**Finding a target longitudinal speed of sound among crystals of space group Cm**

Search among 11 crystals of space group Cm for a longitudinal speed of sound of 5.10 km/s, tolerance 0.10 km/s. Each candidate run separately with PET-OMat-S in UPET.

Volume per atom of the candidates, from earlier calculations:

```
candidate       volume per atom (Å³)
Si9Ge                           20.7
Ba3SrPb4                        41.7
Zr2TaCo3                        15.9
Co2Ni3Cu2                       11.1
Si7GeSn4                        25.4
ScAlIn2N4                       14.2
Ga4Bi2AsP                       27.8
WMoAs2P2                        16.0
Al3Ga3Bi2SbAs3                  27.7
Ga2In3N5                        14.2
Sc4GaInN6                       13.5
```

Among crystals of space group Cm, earlier results link a larger volume per atom to a lower longitudinal speed of sound in most cases. The choice follows this.

First candidate: Al3Ga3Bi2SbAs3. Longitudinal speed of sound: 4.07 km/s. Too low a result points to a smaller volume per atom, and Si7GeSn4, at 25.4 Å³, is calculated next, yielding 5.05 km/s. The crystal we looked for is found. The search ends.